We search 14 lead-doped crystals for one with a change in volume per atom of 0.56 %, within 0.10 %. Each candidate is calculated in turn with PET-OMAD-S in UPET 0.3.1. From earlier calculations, the candidates have the following distances to the site's neighbours.

```
candidate   crystal structure                                                                defect  mean distance to neighbours (Å)
AuSb2                    Pa-3                                            Pb-doped, cell of 24 atoms                           2.8777
CsBi2             cubic Laves                                            Pb-doped, cell of 24 atoms                           3.3904
Sc2Al2InN5                R3m                                            Pb-doped, cell of 40 atoms                           2.3232
Ca3Rh4Sn13              Pm-3n                                            Pb-doped, cell of 40 atoms                           3.3389
Ti2O3                    R-3c                                            Pb-doped, cell of 40 atoms                           2.4073
NaLiTaNbO6                 R3                                            Pb-doped, cell of 40 atoms                           2.5269
La2Sb                  I4/mmm                                            Pb-doped, cell of 30 atoms                           3.4082
Ta6In5               P6_3/mmc                                            Pb-doped, cell of 44 atoms                           2.9789
Ta3Sb                   Pm-3n                                            Pb-doped, cell of 32 atoms                           2.9615
AlGeP                    P3m1                                            Pb-doped, cell of 24 atoms                           2.6138
AlInAs2                   R3m  Pb-doped, −1.2% biaxial strain in the (0001) plane, cell of 28 atoms                           2.7066
La5Sb3               P6_3/mcm                                            Pb-doped, cell of 32 atoms                           3.4922
Li4InAgSn2               R-3m                                            Pb-doped, cell of 32 atoms                           2.9257
In2O3                    R-3c                                            Pb-doped, cell of 30 atoms                           2.3084
```

Earlier work on lead-doped crystals shows that their changes in volume per atom mostly fall as their distances to the site's neighbours grow, so the distance to the site's neighbours of a candidate is a fair guide to its change in volume per atom. Our first choice is Pb-doped Sc2Al2InN5, with a result of 1.04 %. We need a lower value, so we choose Pb-doped NaLiTaNbO6 with its larger distance to the site's neighbours of 2.5269 Å. It gives 2.73 %. With Pb-doped NaLiTaNbO6, we moved away from the target, which the rule of thumb did not predict. The distance to the site's neighbours alone does not decide the outcome. The search continues. We need a lower value, so we choose Pb-doped Ca3Rh4Sn13 with its larger distance to the site's neighbours of 3.3389 Å. It gives 0.14 %. This is too low, so we go to a crystal with a smaller distance to the site's neighbours: Pb-doped Ta6In5, whose distance to the site's neighbours is 2.9789 Å. It gives 0.22 %. Since the value is too low, we move to Pb-doped AuSb2, which has a smaller distance to the site's neighbours (2.8777 Å). The result is 0.43 %. A linear estimate from the last two results places the target near a distance to the site's neighbours of 2.8151 Å. The closest remaining candidate is Pb-doped AlInAs2, with 2.7066 Å. It gives 0.57 %. This crystal meets the target of 0.56 %, so the search stops after six runs.